Among 11 crystals that contain rubidium, the search looks for a minimum direct gap of 1.66 eV, within 0.10 eV. Each candidate is calculated in turn with rSCAN in GPAW. Before these calculations, each structure was relaxed with r2SCAN.

Each candidate's mean atomic mass is known beforehand, as listed below.

```
candidate    structure  mean atomic mass (u)
RbSrCO3F         P-6m2                    36
Rb6SbPTe8         Amm2                   105
CsRbPdIBr5        Imm2                    95
CsRbPdBr5Cl       Imm2                    84
RbMgSb          P4/nmm                    77
RbKS3           Cmc2_1                    44
Rb2PbCl6         Fm-3m                    66
RbKTe3          Cmc2_1                   101
Rb2SnCl6         Fm-3m                    56
RbAgO           I4/mmm                    70
Rb2Ni3S4          Fmmm                    53
```

Guide for crystals that contain rubidium, from earlier results: a higher mean atomic mass mostly comes with a smaller minimum direct gap.

Calculated first, RbMgSb has a minimum direct gap of 1.52 eV. Too low, so next is Rb2PbCl6, with its lower mean atomic mass (66 u). It comes out at 1.58 eV. This is the crystal the search was for, and no further candidate is checked.